Let's find, for In8SbAsP6 (Cm), the share of In replaced by Ga at which the lattice parameter c is 7.41 Å, allowing 0.03 Å either way. The calculations are done with AM05 in SIESTA. Our options for the calculation are 0, 25, 62.5, 75 and 100 %. Any answer has to be one of these.

Our first run is at 25 %, and it returns 7.25 Å. That's too low, and from one run we can't tell which way to move, so the next run is at 75 %. It gives 6.99 Å. Wrong direction. The next run is on the other side, at 0 %, which gives 7.39 Å. So we are within the tolerance of the target and can stop here.